### Finding the pressure that gives InGeBi3Te7 (P3m1) the wanted mean nearest-neighbour distance

I looked for the pressure that brings the mean nearest-neighbour distance of InGeBi3Te7 (P3m1) to 3.0567 Å, within 0.0020 Å, using rVV10 in the unnamed plane-wave code. We can only run at 0, 1, 2 and 3 GPa, which means the closest match among those is the best we can report.

First run: 1 GPa, giving 3.0713 Å. The value so far is too high. Since pressure usually brings the atoms closer together, the next setting to try is 2 GPa, which gave 3.0564 Å. That's within the tolerance, so the search is done. Interpolated between the runs, the setting for exactly 3.0567 Å is about 1.98 GPa.